A search among films with (010) faces for a chosen density of states near the Fermi level

I searched 14 films with (010) faces for a density of states near the Fermi level of 0.51 states/eV per atom, allowing 0.02 states/eV per atom. The calculations were made with PBE in VASP 6.6.1, one candidate after another. For each candidate, the mean nearest-neighbour distance has been calculated previously and is given in the following table.

```
candidate,crystal structure,film,mean nearest-neighbour distance (Å)
Ti5Si8Ge2(010),–,"10 Å, Ge at the surface",2.5341
HfTiSi4(010),Amm2,7.2 Å,2.4958
MgCu2O3(010),Pmmn,19.0 Å,1.9587
TiPtSi2(010),Pmc2_1,4.7 Å,2.4627
Ti2SiGe(010),C2/m,3.7 Å,2.6265
VW3Si8(010),Immm,7.9 Å,2.5320
PdSn(010),Pnma,6.0 Å,2.6776
W2Mo(010),Fmmm,11.3 Å,2.6930
IrWO4(010),Cmmm,13.5 Å,1.9752
IrMoO5(010),Amm2,3.9 Å,1.8685
WMo2(010),Fmmm,6.7 Å,2.6824
ZrSi(010),Cmcm,19.9 Å,2.6387
AlCuPt(010),Ima2,13.1 Å,2.4262
AlMo3(010),Immm,6.6 Å,2.6467
```

To choose the next candidate, I relied on earlier results for films with (010) faces: those with a larger mean nearest-neighbour distance mostly show a higher density of states near the Fermi level. The search began with AlCuPt(010), which gave 0.33 states/eV per atom. This value is too low. A larger mean nearest-neighbour distance was called for, so I chose Ti5Si8Ge2(010), at 2.5341 Å, which gave 0.52 states/eV per atom. That result identifies the crystal I was looking for, and no further candidates were examined.